We search 12 crystals with the rock-salt structure for a longitudinal speed of sound of 3.4 km/s within 0.2 km/s, calculating each candidate separately with rSCAN in VASP 6.6.1.

Each candidate comes with a known mean atomic mass, listed below.

| candidate | mean atomic mass (u) |
|---|---|
| MgO | 20.2 |
| TiN | 30.9 |
| BaS | 84.7 |
| CdO | 64.2 |
| ZrN | 52.6 |
| VN | 32.5 |
| HfN | 96.2 |
| ZrAs | 83.1 |
| BaO | 76.7 |
| PbS | 119.6 |
| BaTe | 132.5 |
| CaO | 28.0 |

In earlier results, crystals with the rock-salt structure whose mean atomic mass is higher mostly show a longitudinal speed of sound that is lower. The choice of candidates relies on this. The search begins with CaO, which gives 8.2 km/s. That is too high, so the next candidate has a higher mean atomic mass: HfN, at 96.2 u. It gives 6.1 km/s. The result exceeds the target. We pick BaTe, with a higher mean atomic mass of 132.5 u, and obtain 3.3 km/s. That matches the target of 3.4 km/s within the tolerance, and the search ends after three runs.